# The share of Mg replaced by Be at which MgC2 (rutile) attains a specified density

For MgC2 (rutile), the question is which share of Mg replaced by Be yields a density of 2.031 g/cm³, within 0.010 g/cm³. The answer is sought through rVV10 calculations performed with VASP 6.6.1. Calculations are available only at the following settings: 0, 25, 50, 75 and 100 %.

Starting at 0 %, the value obtained is 2.072 g/cm³.

An extreme setting was used for the first run, and the resulting value exceeded the target. The remaining settings all lie on one side of it. Of these, 25 % came next and gave 2.028 g/cm³.

The value is sufficiently close to the target of 2.031 g/cm³, and the search is complete after two runs.